**Reaching a set mean nearest-neighbour distance in BiSb3Te6 (Cm) by changing the biaxial strain in the (001) plane**

For BiSb3Te6 (Cm), which biaxial strain in the (001) plane brings the mean nearest-neighbour distance to 2.9119 Å, within 0.0006 Å? We calculate it with PBE+D3(BJ), using VASP 6.6.1. Any run has to use one of -2, -1, 0, +1 and +2 %. Settings in between are not available.

Starting from +1 %, we obtain 2.9180 Å. The current value is too high, and stretching a crystal usually moves its atoms apart. So the next run uses -1 %. The result is 2.9119 Å. The result matches 2.9119 Å within the tolerance, which ends the search after two runs.